## How I picked one of the crystals of two elements for its band gap

The question is which of 12 crystals of two elements has a band gap of 2.4 eV, within 0.1 eV. I calculated the band gap one candidate at a time with LDA (VWN) in FLEUR. I took the crystal structures from an earlier relaxation with HSE06 and did not relax them again.

Here are the candidates with their known mean atomic mass:

| candidate | structure | mean atomic mass (u) |
|---|---|---|
| BeO | P4_2/mnm | 12.51 |
| ZnTe | wurtzite | 96.49 |
| InBr | Cmcm | 97.36 |
| ScN | zinc blende | 29.48 |
| WO3 | P4/nmm | 57.96 |
| CdS | zinc blende | 72.23 |
| CdSe | wurtzite | 95.69 |
| CdTe | zinc blende | 120.00 |
| InCl | Cmcm | 75.13 |
| BaO | NiAs type | 76.66 |
| GaN | zinc blende | 41.87 |
| MgO2 | Pa-3 | 18.77 |

For crystals of two elements, earlier results show that those with a higher mean atomic mass mostly have a smaller band gap, so I used that to guide the choice.

I began with CdTe. Its band gap comes out at 0.4 eV. To bring the value up, BaO is chosen for its lower mean atomic mass (76.66 u). Result: 2.4 eV. So this crystal is the answer, after two runs.